For a set of 11 crystals of space group I4mm that contain oxygen, a candidate with a lattice parameter a of 5.31 Å, within 0.07 Å, was sought. The calculations were performed with the unnamed code and PBE, one candidate at a time. For each candidate, the mean atomic mass is already known and is given in the table below.

```
candidate  mean atomic mass (u)
SrCaVO4                      35
BaSrTi2O6                    42
Ca4BiAsO                     66
TaVO5                        45
ZrSnPb2O6                    72
WMoO5                        51
SrVZnO4                      38
WSnO5                        55
ZrTiPb2O6                    65
SrMgVO4                      32
SrVCdO4                      45
```

For crystals of space group I4mm that contain oxygen, earlier results indicate that the lattice parameter a is mostly larger when the mean atomic mass is higher. This relation was applied in selecting the candidates.

The search was started with ZrSnPb2O6, giving 5.89 Å.

The result lay above the target. Accordingly, a candidate with a lower mean atomic mass was selected, namely ZrTiPb2O6 (65 u), which gave 5.62 Å.

According to a linear estimate, the target corresponded to a mean atomic mass of about 57 u. The next candidate was WSnO5 (55 u), which gave 5.33 Å.

This crystal is therefore the one that was sought, and the search was ended.